Calculations with PBE+D3(BJ) in VASP 6.6.1 were used to find the pressure at which TiSn3Se6S2 (P3m1) has a lattice parameter c of 22.24 Å, within 0.07 Å. The answer has to be looked for among 0, 1.5, 3 and 4.5 GPa, since runs are possible at these settings only.

A first run was made at 0 GPa and gave 23.68 Å. Because the result so far was too high and pressure usually shortens the lattice parameters, 1.5 GPa was chosen next. It gave 23.01 Å. A straight line through the last two runs reaches the target at about 3.2 GPa. The nearest available setting, 3 GPa, was run next and gave 22.58 Å. By a linear estimate through the last two runs, about 4.2 GPa would be needed. At 4.5 GPa, the nearest setting available, 22.25 Å was obtained. This agrees with the target of 22.24 Å within the tolerance. In total, four runs were made.

A complete list of the runs is given below, in chronological order.

| pressure (GPa) | c (Å) |
|---|---|
| 0 | 23.68 |
| 1.5 | 23.01 |
| 3 | 22.58 |
| 4.5 | 22.25 |